The task is to find the share of Ge replaced by Sn that brings the band gap of SiGe3O8 (P2/m) to 2.10 eV within 0.03 eV. To this end, calculations were performed with PBE in CP2K 2026.2. Structural relaxation had been carried out in advance with PBEsol, and the resulting geometries were used as given. The runs are restricted to 0, 33.3, 66.7 and 100 %, and no other settings are available.

The initial run was made at 33.3 % and produced 1.73 eV. To determine the direction of change, given that the value is too low, a second run was made at 100 %. It produced 1.47 eV. The last step went in the wrong direction, so the next run was made on the other side, at 0 %. It gave 2.09 eV. This value agrees with the target of 2.10 eV within the tolerance, and the search ends here.